# Which thickness of a film with (110) faces brings VAl (P4/mmm) to the wanted mean nearest-neighbour distance

At which thickness of a film with (110) faces does VAl (P4/mmm) reach a mean nearest-neighbour distance of 2.583 Å, within 0.002 Å? I worked this out with PET-MAD-S 1.6 calculations in UPET 0.3.1. Runs are possible at 3.8, 7.6, 11.3 and 15.1 Å and at no setting in between.

The run at 15.1 Å came first, with 2.618 Å.

After the first result came back too high at an end of the range, the search could only go one way. 7.6 Å was next in line and returned 2.597 Å.

Still short of the target after a step the right way, I tried 3.8 Å, which gave 2.584 Å.

With that, the target of 2.583 Å is met within the tolerance, and the search is done.